Calculations with HISS in the unnamed code are used to identify the pressure that brings the minimum direct gap of CSO (R3m) to 6.78 eV, within 0.03 eV. Prior to these calculations, the structures were relaxed with HSE06+D3. Calculations can be performed only at the following settings: 0, 1, 2 and 3 GPa.

An initial calculation at 0 GPa yields 6.93 eV. A result above the target at the outermost setting leaves only one direction open for the search. The calculation proceeds to 2 GPa, which gives 6.57 eV. Drawing a straight line through the two most recent runs gives an estimate of about 0.8 GPa. Of the available settings, 1 GPa lies nearest, and the run there gives 6.76 eV. This agrees with the target within the tolerance, so no further calculation is required.